### Finding the share of Co replaced by Ni that gives Ti3Co3Si2Ge (P-6) the wanted formation energy

For Ti3Co3Si2Ge (P-6), the formation energy should come to -0.757 eV/atom, within 0.001 eV/atom, and the task is to find the share of Co replaced by Ni that does this. Calculations are made with PBE in VASP 6.6.1. For reference, the settings that can be run are 0, 33.3, 66.7 and 100 %. Values in between cannot be computed directly.

I start at 33.3 %, which gives -0.734 eV/atom. Too high so far. Since a single run gives no direction, a second one follows at 0 %, with -0.728 eV/atom. The direction was wrong. On the other side, at 66.7 %, the value is -0.743 eV/atom. Still short of the target in the same direction. The run at 100 % gives -0.757 eV/atom. This lies within the tolerance of the target, so the search ends here.